**Bi4Sb2Te9 (single layer): the share of Te replaced by S needed for a wanted formation energy**

Question: what share of Te replaced by S gives Bi4Sb2Te9 (single layer) a formation energy of -0.1759 eV/atom, within 0.0090 eV/atom? The runs below use PBEsol as implemented in the unnamed plane-wave code. Runs are available at 0, 22.2, 66.7, 88.9 and 100 % and at no other settings.

At 88.9 %, the result is -0.2863 eV/atom. The value is below the target. To find the direction, I run a second point at 22.2 %, which gives -0.1765 eV/atom. It matches the target of -0.1759 eV/atom within the tolerance. Search complete.